Solving for the thickness of a film with (11-20) faces at which TaNbC2 (R-3m) reaches a target surface energy

Task: find the thickness of a film with (11-20) faces that brings the surface energy of TaNbC2 (R-3m) to 2.787 J/m². The result may deviate by 0.010 J/m². We compute with MACE-MPA-0 in MACE. The search is limited to the settings 4.7, 6.3, 7.9 and 9.4 Å.

We start at 7.9 Å. The result is 2.628 J/m². The value is too low. With one run, the direction is unclear. We add a run at 9.4 Å, with result 2.579 J/m². The step made things worse. We go the other way, to 4.7 Å. This gives 2.792 J/m². That lies within the tolerance. The search took three runs.